## Finding the biaxial strain in the (010) plane that gives MnBiS3 (C2/m) a wanted band gap

For MnBiS3 (C2/m), we look for the biaxial strain in the (010) plane that brings the band gap to 0.353 eV, within 0.004 eV. Each setting is calculated with LDA, using CP2K. Before these calculations, the structures had been relaxed with rev-vdW-DF2. The available settings are 0, +0.75, +1.5 and +2.25 %. Runs at other values are not possible.

At 0 % the result is 0.289 eV.

Next run: +1.5 %, which gives 0.351 eV. It was chosen because the first run used a setting at one end of the range and gave too low a value, so all remaining candidates lie on one side. The result falls within the tolerance. No further runs are needed.